Among 11 films with (11-20) faces, I searched for one with an ionisation energy of 5.936 eV, to within 0.050 eV, calculating candidates one by one with PBE in SIESTA 5.4.2. From earlier calculations I already have the band gap for every candidate, listed below.

| candidate | crystal structure | film | band gap (eV) |
|---|---|---|---|
| ScCuTe2(11-20) | P3m1 | 4.2 Å | 1.1 |
| Al2InAs3(11-20) | P3m1 | 4.2 Å | 1.9 |
| Al2InN3(11-20) | P3m1 | 4.9 Å | 0.8 |
| AlBSbAs(11-20) | R3m | 7.8 Å | 0.7 |
| Al4SbAs3(11-20) | R3m | 8.3 Å | 1.0 |
| ZnO(11-20) | wurtzite | 9.9 Å | 1.5 |
| GaBAs2(11-20) | P3m1 | 9.3 Å | 0.8 |
| Mg2SeS(11-20) | P3m1 | 6.2 Å | 3.1 |
| LiCuS(11-20) | P6_3/mmc | 5.8 Å | 2.0 |
| BeSe(11-20) | wurtzite | 14.6 Å | 3.3 |
| Sr2SO(11-20) | R-3m | 5.9 Å | 1.5 |

The choice is guided by earlier results for films with (11-20) faces, where a larger band gap has mostly come with a higher ionisation energy. Starting with GaBAs2(11-20), I obtain an ionisation energy of 4.833 eV. That is too low, so I take a crystal with a larger band gap: LiCuS(11-20), with 2.0 eV. It gives 5.358 eV. The last two results define a straight line that reaches the target at a band gap of about 3.3 eV. Of the candidates not yet calculated, BeSe(11-20) (3.3 eV) is closest, and its result is 6.063 eV. Going by a straight line through the last two results, the target lies near a band gap of 3.1 eV. The closest remaining candidate is Mg2SeS(11-20), at 3.1 eV, which gives 5.905 eV. That matches the target of 5.936 eV, so the search ends here after four runs.